### Finding a set formation energy among crystals of 5 elements

Search over 12 crystals of 5 elements for a formation energy of −0.3233 eV/atom, within 0.0300 eV/atom. Method: r2SCAN+rVV10. Program: VASP. One candidate per run. Volume per atom for each candidate, from earlier calculations:

```json
[
  {"candidate": "Bi3SbTe2Se2S2 (Cm)", "volume per atom (Å³)": 29.81},
  {"candidate": "Ge4TeSeSO (Pm)", "volume per atom (Å³)": 22.55},
  {"candidate": "Bi4AsTe2Se2Br (Cm)", "volume per atom (Å³)": 31.86},
  {"candidate": "WMo3Te3Se3S2 (Pm)", "volume per atom (Å³)": 21.95},
  {"candidate": "WMoTeSeS2 (P3m1)", "volume per atom (Å³)": 20.38},
  {"candidate": "MgZn2CdSeS3 (Cm)", "volume per atom (Å³)": 22.24},
  {"candidate": "WMo3Te4Se3S (Pm)", "volume per atom (Å³)": 23.35},
  {"candidate": "ZrSi3GeSnN8 (Pm)", "volume per atom (Å³)": 12.35},
  {"candidate": "ZrHfTiGeO8 (P222)", "volume per atom (Å³)": 10.26},
  {"candidate": "ZnCuAgSiSe4 (I-4)", "volume per atom (Å³)": 22.33},
  {"candidate": "WMoTe2SeS (P3m1)", "volume per atom (Å³)": 22.26},
  {"candidate": "WMo3TeSe3S4 (Pm)", "volume per atom (Å³)": 20.10}
]
```

The choice follows a trend seen in earlier results for crystals of 5 elements. There, a larger volume per atom mostly means a higher formation energy.

Starting with WMo3Te3Se3S2 gives a formation energy of −0.5922 eV/atom.

That is too low. So the next candidate has a larger volume per atom: WMo3Te4Se3S, with 23.35 Å³. It gives −0.4996 eV/atom.

Too low, so the search moves to a larger volume per atom. Bi3SbTe2Se2S2 has 29.81 Å³ and gives −0.3631 eV/atom.

A linear estimate from the last two results gives a volume per atom of about 31.69 Å³. The nearest candidate left is Bi4AsTe2Se2Br (31.86 Å³). Result: −0.3161 eV/atom.

This crystal meets the target. Done.